This report covers a search for the strain along [001] under uniaxial stress that gives ZrO2 (P4_2/nmc) a uniaxial stress of -7.7 GPa within 0.7 GPa, based on PBEsol calculations in Quantum ESPRESSO. The available settings are limited to -2.4, -1.2, +1.2 and +2.4 %, and no runs are possible in between.

At +2.4 %, the first calculation yields 6.2 GPa. Status: the value is too high. It is known that more stretching needs more tensile stress. Setting -1.2 % lies on the side this indicates, and its result is -3.8 GPa.

The last two runs, joined by a straight line, point to roughly -2.6 %. Run at -2.4 %: -8.0 GPa. That meets the target of -7.7 GPa within the set tolerance, so no further runs are needed.